Identification of a crystal of prescribed effective electron mass among crystals that contain tantalum

Among 8 crystals that contain tantalum, a crystal with an effective electron mass of 1.814 mₑ (tolerance 0.060 mₑ) is sought. Candidates are calculated one after the other with SCAN using VASP 6.6.1. The table below lists the candidates together with their band gap, as obtained in earlier calculations.

| candidate | structure | band gap (eV) |
|---|---|---|
| LaTaSn2O6 | Fm-3m | 1.5 |
| TaAu3Te2S2 | Cmm2 | 0.8 |
| TaPb2BiO6 | C2/m | 1.9 |
| SrTaNO2 | P4mm | 1.8 |
| LuYTa2O8 | P2 | 4.5 |
| CaTaNO2 | P4mm | 2.6 |
| LaLuTa2O8 | P2 | 4.5 |
| Ta2PbBi2O9 | I4/mmm | 2.1 |

For crystals that contain tantalum, a larger effective electron mass has mostly been found together with a larger band gap in earlier results, and candidates are chosen on this basis. The search is begun with TaPb2BiO6, for which 0.452 mₑ is obtained. The value falls short of the target. Next, LuYTa2O8 is chosen for its larger band gap (4.5 eV), and 1.829 mₑ is obtained. The search is ended here, since this crystal is the one sought. It was found after two runs.